This search concerns Na2Zn2O3 (P2_1/c) and its band gap. The target is 1.57 eV, with a tolerance of 0.01 eV. The setting to vary is the biaxial strain in the (100) plane, and the runs use r2SCAN in VASP. Runs can be carried out at -3.6, -2.4, -1.2 and 0 % and at no other settings.

The first run is at −2.4 %. It gives 1.64 eV. This is too high. With one run, the right direction is unknown. The second run uses 0 %. Its result is 1.57 eV. That meets the target of 1.57 eV. No further runs are needed.